Screening crystals of three elements for a target minimum direct gap

Which of 10 crystals of three elements has a minimum direct gap of 1.85 eV within 0.10 eV? The minimum direct gap is calculated with PBE in VASP, one candidate at a time.

Previously calculated formation energies of the candidates are given in the table below.

\begin{tabular}{lrr}
\hline
candidate & structure & formation energy (eV/atom) \\
\hline
Al7As6P & Imm2 & -0.5055 \\
CuBS2 & I-42d & -0.3463 \\
SiCO4 & Cmmm & -0.8865 \\
LaAuTe2 & R-3m & -0.7849 \\
ZnHg2Te3 & C2 & -0.1761 \\
HgPb3Se4 & R-3m & -0.4252 \\
ScNbO4 & Pmc2\_1 & -3.0433 \\
HfSi5N8 & R-3m & -0.8603 \\
Cd6PbS7 & R3m & -0.5842 \\
Ca2SiO4 & I4/mmm & -2.8994 \\
\hline
\end{tabular}

Previous results for crystals of three elements link a higher formation energy mostly to a smaller minimum direct gap, and the choice is based on this. We start with LaAuTe2, whose minimum direct gap comes out as 1.19 eV. This is too low, so a crystal with a lower formation energy follows: SiCO4 (-0.8865 eV/atom), which gives 1.96 eV. Being too high, the result calls for a higher formation energy. HfSi5N8, with -0.8603 eV/atom, gives 1.89 eV. This crystal matches the target of 1.85 eV within tolerance and is the one sought, found after three runs.